The target was a volume per atom of 13.89 Å³, within 0.02 Å³, for GdVO4 (I4_1/amd), to be reached by choosing the biaxial strain in the (110) plane. The calculations were done with PBE in VASP. The settings open to the runs were limited to -2, -1, 0, +1 and +2 %.

The starting point was 0 %, where the value came out as 14.08 Å³. The last value was too high. The next setting, -1 %, was taken from the side indicated by the fact that stretching a crystal usually gives it more volume, and the run gave 13.99 Å³. From the last two runs, a linear estimate placed the target near -2.1 %. The closest setting that could be used was -2 %, where the value was 13.89 Å³. Since this lay within the tolerance, the search was complete.